We look for the biaxial strain in the (010) plane at which the minimum direct gap of Si3Ge3N8 (Pm) equals 2.882 eV, allowing a tolerance of 0.030 eV. The answer comes from calculations with PBEsol in GPAW 26.7.0. Calculations are available only at the following settings: 0, +0.75, +1.5 and +2.25 %.

At 0 %, the starting point, the result is 3.221 eV.

The search began at one boundary of the settings, where the value proved too high. Moving to the only side left, it tries +1.5 % and finds 2.861 eV.

This meets the target within the tolerance, and the search stops after two runs.

Exactly 2.882 eV would lie at about +1.413 %, according to an interpolation between the runs.